Calculations with PBE, run in VASP, are used to locate the biaxial strain in the (001) plane at which the volume per atom of EuNi2As2 (I4/mmm) comes to 17.000 Å³, with a tolerance of 0.020 Å³. Calculations are available at -1.6, -0.8, 0, +0.8 and +1.6 % and at no other settings.

We begin at 0 %, where the calculation yields 17.120 Å³. The value so far is too high. Since stretching a crystal usually gives it more volume, the next setting is -0.8 %, which gives 16.999 Å³. Since this falls within the tolerance, the search is complete.